This entry records a search for the strain along [010] under uniaxial stress at which NiPtSiGe (Pmn2_1) has a transverse strain of -1.21 %, to within 0.10 %. All runs use PET-OMat-S in UPET. No settings other than -3, -1.5, +1.5 and +3 % could be computed in this series.

The initial run at -1.5 % returned 0.73 %. Since the value so far is too high and a crystal that is stretched in one direction usually shrinks across it, the search continued with +3 %. This run gave -1.28 %. The result at +3 %, -1.28 %, falls within the tolerance. The target of -1.21 % was thus met after two runs. Interpolation between the runs places exactly -1.21 % near +2.84 %.